We search among 10 crystals of three elements for one with an extinction coefficient at 193 nm of 2.50 within 0.06, computing one candidate after the other with r2SCAN+rVV10 in VASP.

The table below lists the minimum direct gap for each candidate, taken from earlier calculations.

| candidate | structure | minimum direct gap (eV) |
|---|---|---|
| KCdF3 | cubic perovskite | 5.620 |
| PdGeO3 | C2/m | 1.115 |
| CaAg2S2 | P-3m1 | 1.241 |
| SiPb5O8 | P-1 | 2.664 |
| Ge3SnO6 | R3 | 3.570 |
| Sc2Ge2O5 | P-3m1 | 1.100 |
| Al2PN | Amm2 | 0.652 |
| CsCdF3 | cubic perovskite | 5.322 |
| Lu2Ge2O5 | P-3m1 | 0.983 |
| SnPb5O8 | P-1 | 2.994 |

For crystals of three elements, earlier results link a larger minimum direct gap mostly to a lower extinction coefficient at 193 nm. We pick candidates with this in mind.

The first candidate is Ge3SnO6, and its extinction coefficient at 193 nm comes out as 0.84. Too low, so we turn to a smaller minimum direct gap and pick Al2PN (0.652 eV). The result is 2.53. The result satisfies the target 2.50, so the search ends here. It takes two runs.